At which biaxial strain in the (010) plane does CdHgTeSe (Pmm2) have a minimum direct gap of 0.231 eV? Tolerance 0.010 eV. Runs use HSE06 in VASP. Relaxation was done separately, with r2SCAN. The available settings are 0, +1, +2 and +3 %. Nothing in between can be run.

Started at 0 %. Result: 0.493 eV. Too high at the first run, which sat at the edge of the settings. So we can only go one way. The next run uses +2 %. Result: 0.314 eV. From a straight line through the last two results: about +2.9 %. Nearest setting, +3 %, gives 0.228 eV. The result is within the tolerance. The search is finished after three runs.